The aim of this experiment is to find the shear strain between [110] and [001] at which CoNiPt4 (P4/nmm) has a mean nearest-neighbour distance of 2.58 Å, with a tolerance of 0.01 Å. The runs use PBEsol in the unnamed plane-wave code. We can perform runs at 0, +1.5, +3 and +4.5 %, but at no other settings.

The first run, at 0 %, gives 2.60 Å. The value obtained at the extreme setting used first is too high. This leaves only the settings on one side to be examined, beginning with +1.5 %, for which the calculation gives 2.58 Å. This meets the target of 2.58 Å: at +1.5 % the value is 2.58 Å. The search took two runs.